The question is at which strain along [111] under uniaxial stress the uniaxial stress of SiC (zinc blende) comes to 15.5 GPa, within 2.0 GPa. It was answered by calculations with r2SCAN using GPAW. The settings available for the runs are limited to -3, -1.5, +1.5 and +3 %.

The search was begun at -3 %, where -17.7 GPa was obtained. Because more stretching needs more tensile stress, a value that is too low indicates on which side the next setting should lie. Accordingly, +1.5 % was tried, with a result of 8.2 GPa. A linear estimate from the last two runs places the target near +2.8 %. The run was made at +3 %, the closest setting available, and gave 15.8 GPa. This result is within the tolerance, so the search was concluded.

The calculations described above are collected in the table that follows, in the order in which they were made.

```
strain (%)	uniaxial stress (GPa)
-3	-17.7
1.5	8.2
3	15.8
```